## Exercise: the biaxial strain in the (010) plane that gives Ge2Sb2Se5 (Cm) a chosen minimum direct gap

The minimum direct gap of Ge2Sb2Se5 (Cm) is to reach 0.46 eV, within 0.01 eV, by a suitable choice of biaxial strain in the (010) plane. Calculations with HSEsol in VASP 6.6.1 find it. Before these calculations, the crystal structures were relaxed with r2SCAN. The available settings are limited to -0.8, 0, +0.8 and +1.6 %.

The first run, at 0 %, gives 0.39 eV. One run below the target fixes no direction, so a second is made at +1.6 %, giving 0.46 eV. This is within the tolerance, and the search stops here, after two runs.